Finding a target elastic constant C33 among crystals that contain carbon

This search goes through 13 crystals that contain carbon, calculating the elastic constant C33 of each in turn with PET-MAD-S 1.6 in UPET 0.3.1, until one reaches 196.07 GPa within 20.00 GPa.

Each candidate's formation energy, known from earlier calculations, is shown in the table.

```
candidate	formation energy (eV/atom)
WSiC2 (P6_3mc)	0.2333
Si5Ge2C3 (I-4m2)	0.1798
Si4Ge2SnC3 (R3m)	0.3116
GeSn6C5 (R3)	0.7550
Ti2VC3 (I4/mmm)	-0.8927
HgCN2 (R-3m)	0.4137
Hf2Mo2C3N (R3m)	-0.7208
VWC (I-4m2)	-0.2441
TaMo2CN2 (P-6m2)	-0.6811
TiNb3WC5 (R3m)	-0.5996
GePb5C2 (R3m)	0.7947
Ba2Li2CS (P-6m2)	-0.5271
Zr2Hf2PC3 (R-3m)	-1.1897
```

The choice is guided by earlier results for crystals that contain carbon: where the formation energy is higher, the elastic constant C33 is mostly lower.

Starting with Si5Ge2C3 gives 269.05 GPa. Too high. Turning to a higher formation energy, the next candidate is Si4Ge2SnC3 (0.3116 eV/atom), which gives 266.35 GPa. Above target, so the search moves to a higher formation energy: HgCN2 at 0.4137 eV/atom gives 198.58 GPa. This is the crystal that was looked for. It meets 196.07 GPa, and the search needed three runs.